For C (diamond), we need the shear strain between [110] and [001] at which its band gap comes to 5.32 eV within 0.02 eV. We find it with G0W0@PBE runs in VASP. Structural relaxation was done separately, with PBEsol. We can run at 0, +1.8, +3.6 and +5.4 % only.

We start at 0 % and obtain 5.49 eV.

Starting from an extreme setting left just one direction open once the first value proved too high. Next in line is +3.6 %, which yields 5.33 eV. The target of 5.32 eV is thus met within the tolerance after two runs.